The question here is which of 14 crystals that contain germanium has a transverse speed of sound of 4.2 km/s, to within 0.1 km/s. I calculated the transverse speed of sound of the candidates one after another with r2SCAN, using GPAW.

Table 1 lists the mean nearest-neighbour distance of each candidate, taken from earlier calculations.

| candidate | structure | mean nearest-neighbour distance (Å) |
|---|---|---|
| Ga4SiGeSe2 | I-4 | 2.4407 |
| Mg2Ge | antifluorite | 2.7599 |
| SiGe | rock salt | 2.6041 |
| Si3Ge5 | Amm2 | 2.4066 |
| Si11Ge | Pmm2 | 2.3614 |
| Si5Ge3 | P-43m | 2.3822 |
| CsGeI3 | cubic perovskite | 3.2106 |
| Ga2GeSe | I-42d | 2.4581 |
| Si3Ge5 | P-43m | 2.4145 |
| Si2Ge5C | P-42m | 2.2170 |
| Be2SiGeP4 | I-4 | 2.2048 |
| LiInGe | half-Heusler | 2.7343 |
| Si3Ge2C | Cmc2_1 | 2.0783 |
| SiGe7 | P-43m | 2.4329 |

The choice of candidates was guided by earlier results for crystals that contain germanium, in which a larger mean nearest-neighbour distance was mostly accompanied by a lower transverse speed of sound.

The first candidate was SiGe7, for which I obtained a transverse speed of sound of 3.4 km/s.

With the result too low, I selected Be2SiGeP4, which has a smaller mean nearest-neighbour distance of 2.2048 Å. It yielded 5.0 km/s.

A straight line through the last two results puts the target at a mean nearest-neighbour distance of about 2.3188 Å. Of the remaining candidates, Si11Ge comes closest, at 2.3614 Å, and it gave 5.1 km/s.

With Si11Ge, the value went the wrong way, despite the rule of thumb. I conclude that the mean nearest-neighbour distance is not all that counts, and I continued with the remaining candidates. Since the result is above the target, the next candidate was Si3Ge5 (P-43m), with a larger mean nearest-neighbour distance of 2.4145 Å. This gave 3.8 km/s.

The result lies below the target, which calls for a smaller mean nearest-neighbour distance. I took Si5Ge3, at 2.3822 Å, and its calculation gave 4.3 km/s.

This crystal is therefore the one I was looking for.